Which of 12 crystals that contain thallium has a Debye temperature of 233.1 K, within 7.0 K? The Debye temperature is calculated with PET-OMat-S in UPET, one candidate at a time.

The mean atomic mass is known for every candidate. It is given below:

| candidate | structure | mean atomic mass (u) |
|---|---|---|
| AlInTlAs3 | Cm | 95.16 |
| Tl2MoO6 | P-31m | 66.74 |
| InTlTe2 | I4/mcm | 143.60 |
| TlMo6Te8 | R-3 | 120.06 |
| Tl2Te5 | I4/m | 149.54 |
| La3ZnTl2 | P-3m1 | 148.48 |
| Ti3TlN | Pm-3m | 72.40 |
| LiTl2Bi3Se6 | C2/m | 126.37 |
| Cr2TlBiO6 | Pmm2 | 61.33 |
| LuTlTe2 | R-3m | 158.64 |
| Ga2TlP3 | I-4m2 | 72.79 |
| MgScTlAg | F-43m | 95.38 |

The choice is guided by earlier results. For crystals that contain thallium, a higher mean atomic mass mostly means a lower Debye temperature.

First comes La3ZnTl2. The calculated Debye temperature is 129.3 K. The value falls short. A lower mean atomic mass should help, so AlInTlAs3 (95.16 u) is next. It gives 235.9 K. This crystal is the one we were looking for. The search ends after two runs.